**Tuning the mean nearest-neighbour distance of Al2GaInP4 (R3m) by biaxial strain in the (0001) plane**

The question is at which biaxial strain in the (0001) plane the mean nearest-neighbour distance of Al2GaInP4 (R3m) reaches 2.376 Å, within 0.001 Å. I answer it with PET-OMAD-S calculations in UPET 0.3.1. Only the following settings can be run: -3, -2, -1 and 0 %.

The first run, at -3 %, gives 2.360 Å.
Status: the value is too low. From physics, stretching a crystal usually moves its atoms apart. I therefore ran -2 % next, which returned 2.371 Å.
Since the change went the right way but fell short, the next setting is -1 %, further along. Result: 2.376 Å.
This is close enough to the target of 2.376 Å, and the search ends after three runs.